Which of 12 crystals that contain tin has a band gap of 1.6 eV, within 0.2 eV? We answer this by calculating the band gap with HSE06 in VASP, one candidate after the other.

The following table gives the volume per atom for each candidate, as obtained in earlier calculations.

```
candidate                  volume per atom (Å³)
Hf3SnO8 (I-42m)                          11.032
SnSiO4 (F-43m)                           22.098
Cu2HgSnTe4 (Ama2)                        30.367
SrSnO3 (cubic perovskite)                13.374
CdAg2SnTe3S (Cc)                         31.530
SnS2 (Fd-3m)                             23.534
Sn2TeS3 (R-3m)                           26.114
SiSn (zinc blende)                       27.058
SiGe2Sn (Pmm2)                           24.921
TiSnO4 (I4_1md)                          11.194
Sn3N4 (P6_3/m)                           16.516
MgAg2SnTe4 (Ama2)                        33.728
```

To choose the next candidate, the workflow relies on earlier results for crystals that contain tin: in these, a larger volume per atom mostly comes with a smaller band gap.

We start with SiGe2Sn, which gives 0.2 eV.

The result is below the target. We move to a crystal with a smaller volume per atom, Sn3N4 at 16.516 Å³, and obtain 1.5 eV.

Its result is within the tolerance, so the search stops here with this crystal as the answer.